# Finding the shear strain between [100] and [001] at which NbSi2 (I4/mmm) reaches a target Fermi velocity

At which shear strain between [100] and [001] does the Fermi velocity of NbSi2 (I4/mmm) come to 7.230 ×10⁵ m/s, within 0.010 ×10⁵ m/s? This is determined with r2SCAN in GPAW. Computations were restricted to 0, +2.25, +4.5 and +6.75 %.

Starting at 0 %, the result is 7.316 ×10⁵ m/s. The value from the first run, made at an extreme setting, exceeds the target. The search therefore moves to the settings on one side, starting with +2.25 %, which gives 7.292 ×10⁵ m/s.

A straight line through the last two runs reaches the target at about +8.1 %. The nearest available setting, +6.75 %, gives 7.078 ×10⁵ m/s. From a straight line through the last two results, the target lies at about +3.6 %. We run at +4.5 %, the nearest setting available, and obtain 7.226 ×10⁵ m/s. The result matches the target of 7.230 ×10⁵ m/s within tolerance, and no further runs are needed.

For reference, the complete sequence of runs is tabulated below.

```
strain (%),mean Fermi velocity (×10⁵ m/s)
0,7.316
2.25,7.292
6.75,7.078
4.5,7.226
```